# Finding the biaxial strain in the (0001) plane that gives MgSiO3 (R-3) the volume per atom we want

Our goal here is a volume per atom of 9.27 Å³ for MgSiO3 (R-3), within 0.03 Å³. We vary the biaxial strain in the (0001) plane and calculate each setting with PBEsol in the unnamed code. We can only run calculations at -1.5, 0, +1.5 and +3 %, so those are the settings we have to work with.

We begin with 0 %, which gives 8.84 Å³. Right now we are too low. Here the physics helps: stretching a crystal usually gives it more volume. That points us to +3 %, which gives 9.26 Å³. This one lands close enough to 9.27 Å³, inside the tolerance, and the search ends.